**Choice of the biaxial strain in the (0001) plane for a given volume per atom of ZrHfTe2Se2 (P-3m1)**

This section finds the biaxial strain in the (0001) plane that gives ZrHfTe2Se2 (P-3m1) a volume per atom of 26.84 Å³. The tolerance is 0.10 Å³. rev-vdW-DF2 calculations in Quantum ESPRESSO are used. The choice of setting is limited to -1.5, 0, +1.5 and +3 %.

The search begins at +1.5 %, which gives 28.08 Å³.

So far the value is too high. We know that stretching a crystal usually gives it more volume. The search therefore moves to 0 % and obtains 27.44 Å³.

A linear estimate from the last two runs puts the target near -1.4 %. We run at -1.5 %, the closest setting, and get 26.78 Å³.

This is within the tolerance, so the search ends.